My question here is which of 13 crystals of space group Imm2 that contain selenium reaches a formation energy of −0.44 eV/atom, with a tolerance of 0.03 eV/atom. I answered it by calculating candidates one after another with PET-OMat-S in UPET.

From earlier calculations, the mean nearest-neighbour distance of each candidate is already known. I list these values in the following table.

| candidate | mean nearest-neighbour distance (Å) |
|---|---|
| ZnCd2Te2Se | 2.70 |
| Sn2SeS3 | 2.63 |
| Be4CdSe4S | 2.26 |
| MgZnCd2Se4 | 2.57 |
| Ga2Sb2Te4SeS | 2.91 |
| MgHg2Te2Se | 2.76 |
| MgCd2Se2S | 2.56 |
| Zn5TeSe3S | 2.48 |
| ScSbTe2Se | 2.90 |
| Mg5TeSe3S | 2.59 |
| SnPb2TeSe2 | 3.07 |
| Mg2Cd3SeS4 | 2.68 |
| GaSbTe2Se | 2.95 |

Among crystals of space group Imm2 that contain selenium, a larger mean nearest-neighbour distance has mostly gone together with a higher formation energy in earlier results, and I let this guide my choice.

A first calculation, for Ga2Sb2Te4SeS, gives −0.09 eV/atom.

Since the value exceeds the target, the next candidate should have a smaller mean nearest-neighbour distance. I chose Mg2Cd3SeS4 (2.68 Å) and obtained −0.84 eV/atom.

A linear estimate from the last two results places the target near a mean nearest-neighbour distance of 2.80 Å. The closest remaining candidate is MgHg2Te2Se (2.76 Å), which gives −0.45 eV/atom.

With this, I have found the crystal sought. The search took three runs.